I looked for the share of Nb replaced by Ta that brings the mean nearest-neighbour distance of NbC (rock salt) to 2.2541 Å, within 0.0010 Å, using r2SCAN in VASP 6.6.1 and trying one setting after another. Bear in mind that the calculations can be set up at 0, 25, 50, 75 and 100 % and at no other settings.

I started at 25 % and got 2.2490 Å. Since the result was too low and one point alone gives no direction, I added a run at 75 %, which came out at 2.2390 Å.

Since the last step made things worse, I went to 0 % on the other side instead, where the result was 2.2539 Å. Since this lies within the tolerance, the search was complete after three runs.